At which biaxial strain in the (001) plane does the volume per atom of Li4VInO6 (Cm) reach 12.243 Å³, within 0.010 Å³? We answer this with PBE calculations in CP2K 2026.2. Only the settings -1, -0.5, 0, +0.5 and +1 % can be computed, and the search is restricted to them.

Starting from -0.5 %, the calculation returns 12.065 Å³. The value so far is too low. Since stretching a crystal usually gives it more volume, the next run moves to 0 %. It gives 12.127 Å³. A linear estimate from the last two runs puts the target near +0.94 %. We run at +1 %, the closest available setting, and obtain 12.241 Å³. With this, the target is met and the search is complete.